Among 13 crystals with the Heusler structure, one with a degree of spin polarisation near the Fermi level of 85 %, within 3 %, is sought. Calculations use WC in SIESTA, one candidate per run. Structural relaxation was done separately, with PBEsol, before these runs. Mean atomic mass is already known for each candidate:

| candidate | mean atomic mass (u) |
|---|---|
| LuMnRh2 | 108.93 |
| TiMnRh2 | 77.16 |
| Co2ReSi | 83.04 |
| MnPd2Sb | 97.38 |
| MnRh2Ge | 83.35 |
| MnAg2Sn | 97.35 |
| VAlCo2 | 48.95 |
| MnCu2Sb | 75.95 |
| FeRu2Sn | 94.17 |
| CrAlCo2 | 49.21 |
| MnCo2Si | 50.22 |
| MnRh2Sn | 94.87 |
| MnPt2Sb | 141.71 |

Earlier results for crystals with the Heusler structure mostly pair a higher mean atomic mass with a lower degree of spin polarisation near the Fermi level. The next candidate is chosen on that basis.

The search starts with MnCu2Sb: degree of spin polarisation near the Fermi level is 34 %. The result is below target. Next is VAlCo2, with a lower mean atomic mass of 48.95 u, giving 85 %. With this result inside the tolerance, this crystal is the answer. The search ends.